Using VASP with PBEsol, we screen 10 hafnium-doped crystals that contain oxygen one by one for a change in volume per atom of 0.980 % within 0.060 %. Previously calculated distances to the site's neighbours of the candidates are given below.

| candidate | crystal structure | defect | mean distance to neighbours (Å) |
|---|---|---|---|
| Ba4Nb2O9 | P6_3/m | Hf-doped, cell of 30 atoms | 1.99 |
| ZrWCO | R3m | Hf-doped, cell of 28 atoms | 2.20 |
| ZrTi3O8 | Pm | Hf-doped, cell of 24 atoms | 2.00 |
| Li2TaNbO6 | R-3 | Hf-doped, cell of 40 atoms | 2.05 |
| LaYAl2O6 | R32 | Hf-doped, cell of 40 atoms | 2.14 |
| NbAlO4 | C2/m | Hf-doped, cell of 36 atoms | 2.06 |
| LaYNb2O8 | C2 | Hf-doped, cell of 24 atoms | 2.00 |
| Sc2TaNbO8 | P2 | Hf-doped, cell of 24 atoms | 2.08 |
| ZrO2 | Pca2_1 | Hf-doped, cell of 24 atoms | 2.14 |
| Sc2AlGaO6 | R3 | Hf-doped, cell of 40 atoms | 2.09 |

Earlier results show that hafnium-doped crystals that contain oxygen with a larger distance to the site's neighbours mostly have a smaller change in volume per atom. The selection follows this trend.

Hf-doped ZrWCO is tried first, with a change in volume per atom of -0.058 %. This is too low, so a crystal with a smaller distance to the site's neighbours follows: Hf-doped LaYAl2O6 (2.14 Å), giving -0.478 %. Hf-doped LaYAl2O6 departs from the expected trend, moving away from the target. Factors beyond the distance to the site's neighbours matter, and the search continues. To raise the result, the next candidate has a smaller distance to the site's neighbours: Hf-doped Li2TaNbO6 at 2.05 Å, yielding 0.985 %. This crystal meets the target of 0.980 %, ending the search after three runs.